Volume per atom required for a target pressure in Fe (diamond)

The question is which volume per atom brings the pressure of Fe (diamond) to 8.9 GPa, within 2.0 GPa. Calculations with LDA in the unnamed plane-wave code answer it. The available settings are limited to 12.373, 12.911, 13.449, 13.987 and 14.525 Å³.

The first run, at 13.449 Å³, gives 0.0 GPa. A smaller volume means a higher pressure. With the value too low, the next run uses 12.911 Å³ and gives 8.4 GPa. The result lies within tolerance. Total: two runs.